### Selecting among crystals of the Cu3Au type by entropy at 298 K

The task is to find which of 11 crystals of the Cu3Au type has an entropy at 298 K of 55.1 J/(K·mol of atoms), within 1.0 J/(K·mol of atoms). The entropy at 298 K is computed with PET-OMAD-S in UPET 0.3.1, one candidate at a time.

The table below lists the volume per atom of each candidate, taken from earlier calculations.

| candidate | volume per atom (Å³) |
|---|---|
| VRh3 | 13.214 |
| Pt3Ir | 14.763 |
| Al3Cu | 14.707 |
| Rh3Ir | 13.626 |
| Pd3Ir | 14.312 |
| Sr3Ca | 48.834 |
| Mn3Fe | 10.222 |
| LaTl3 | 27.745 |
| NaPb3 | 28.587 |
| TiIr3 | 14.057 |
| Pd3Ru | 14.185 |

Earlier results for crystals of the Cu3Au type show that those with a larger volume per atom mostly have a higher entropy at 298 K. We use this to guide the choice of the next candidate.

Run 1: Pt3Ir, giving 38.4 J/(K·mol of atoms). To bring the value up toward the target, we try a larger volume per atom. NaPb3, at 28.587 Å³, gives 55.0 J/(K·mol of atoms). This crystal meets the target of 55.1 J/(K·mol of atoms) within the tolerance, so it is the one we were looking for, found after two runs.